To find the share of Pt replaced by Au that brings the mean nearest-neighbour distance of Pt (fcc) to 2.807 Å within 0.004 Å, a series of PET-OMAD-S calculations was run in UPET. Calculations are, however, available only at 0, 37.5, 50 and 75 %, so the answer must be drawn from these settings alone.

At 37.5 %, the calculation yields 2.796 Å. To learn how the value responds, a second calculation is carried out at 50 %, the first having come out too low. It yields 2.807 Å. The result lies within the tolerance, so no further runs are needed.